**Searching among films that contain arsenic for a wanted work function**

I tried to identify which of 10 films that contain arsenic has a work function matching 4.2 eV within 0.1 eV. For this I ran PBE calculations in VASP, one candidate at a time. Earlier calculations give the mean nearest-neighbour distance for every candidate. I list them below.

```
candidate         crystal structure                    film  mean nearest-neighbour distance (Å)
BaPtAs(001)                   P2_13                  13.6 Å                                2.725
RuAs2(100)                     Pnnm                  13.7 Å                                2.430
CaPd2As2(100)                I4/mmm                   4.4 Å                                2.547
BaCr2As2(101)                I4/mmm                   3.9 Å                                2.610
AlIn2As3(001)                     –  8 Å, In at the surface                                2.652
MoAsP(010)                   Cmc2_1                  17.3 Å                                2.385
CaAl2InAs(11-20)               P3m1                   6.6 Å                                2.734
CaCo2As2(101)                I4/mmm                  11.2 Å                                2.417
SrNi2As2(100)                I4/mmm                   4.2 Å                                2.433
AlSb2As3(001)                     –  8 Å, Sb at the surface                                2.608
```

Among films that contain arsenic, a larger mean nearest-neighbour distance mostly goes with a smaller work function, according to earlier results. This helped me decide which candidate to try.

My first calculation was for CaAl2InAs(11-20), with a result of 3.7 eV.

To bring the result up, I went to AlSb2As3(001), which has a smaller mean nearest-neighbour distance (2.608 Å). Its result was 4.4 eV.

I drew a straight line through my last two results, which reaches the target at a mean nearest-neighbour distance of roughly 2.644 Å. I therefore chose AlIn2As3(001), whose mean nearest-neighbour distance is 2.652 Å, and got 4.2 eV.

So this is the crystal I was searching for, and I stopped at this point.